A target minimum direct gap of 2.12 eV, with a tolerance of 0.02 eV, is set for Si7SnC8 (P3m1). The required strain along [11-20] under uniaxial stress is located by calculations with PBE in VASP. The available settings are limited to -3, -1.5, 0, +1.5 and +3 %.

At 0 %, a value of 2.25 eV is obtained in the first run. This is too high, and one run does not show which way to go, so a second run is made at +3 %. It gives 2.27 eV. The last step went the wrong way, so -1.5 %, on the other side, is run next. It gives 2.12 eV. This is within the tolerance, and the search ends after three runs.